Which of the crystals of space group P4/mmm has the wanted degree of spin polarisation near the Fermi level

Using PBE in VASP, we calculate the degree of spin polarisation near the Fermi level of candidates from a set of 13 crystals of space group P4/mmm, one at a time, until one lies within 4 % of 55 %.

Before starting, here is the mean atomic mass of every candidate, taken as known.

```
candidate	mean atomic mass (u)
Sr2ZrVO6	41.34
NaEuCd2	99.94
La2AlRuO6	50.19
RbYCr2O6	37.44
Ba2ZrMnO6	51.68
Fe5Co2Pt3	98.23
La2AlFeO6	45.66
Ba2TiMnO6	47.35
Ba2HfMnO6	60.41
TiNbPb2O6	65.12
FeCoPd2	81.90
CsYCr2O6	42.18
Fe5Co2Pd3	71.64
```

Among crystals of space group P4/mmm, a higher mean atomic mass mostly goes with a lower degree of spin polarisation near the Fermi level, according to earlier results. That helps us decide which candidate to try.

First we calculate Ba2TiMnO6 and get 100 %. To bring the result down, we choose Fe5Co2Pd3, whose mean atomic mass of 71.64 u is higher. Its result is 63 %. Drawing a straight line through the last two points, we expect the target near a mean atomic mass of 76.89 u. We pick FeCoPd2 (81.90 u), the nearest remaining, and get 65 %. The result for FeCoPd2 breaks the rule of thumb, a reminder that the mean atomic mass is not the only factor. The search continues. Since the result is too high, the next candidate should have a higher mean atomic mass. We take Fe5Co2Pt3 (98.23 u) and get 57 %. This crystal meets the target of 55 % within the tolerance, so we stop after four runs.